I looked for the strain along [1-100] under uniaxial stress at which the transverse strain of InSb (wurtzite) comes to -0.39 %, within 0.04 %, using PBEsol in VASP. Runs are possible only at -1.5, -0.75, +0.75 and +1.5 %.

Run one, at +0.75 %: -0.22 %. The value so far is too high. Since a crystal that is stretched in one direction usually shrinks across it, the next run was +1.5 %, which gave -0.42 %. This lies within the tolerance of the target, which ends the search. An interpolation between the runs places exactly -0.39 % at about +1.388 %.